Using MACE with MACE-MPA-0, we search for the share of Ga replaced by Al at which the density of GaInSb2 (P3m1) equals 5.030 g/cm³, allowing 0.030 g/cm³. Runs can be performed at 0, 33.3, 66.7 and 100 %, but not at any intermediate setting.

Our first run is at 100 % and gives 4.852 g/cm³.

Starting from an extreme setting, the first result came out too low. This leaves the settings on one side only, and the next run, with 66.7 %, yields 5.037 g/cm³.

This is within the tolerance, so the search ends here after two runs.

To hit 5.030 g/cm³ exactly, interpolation suggests a setting of about 68.0 %.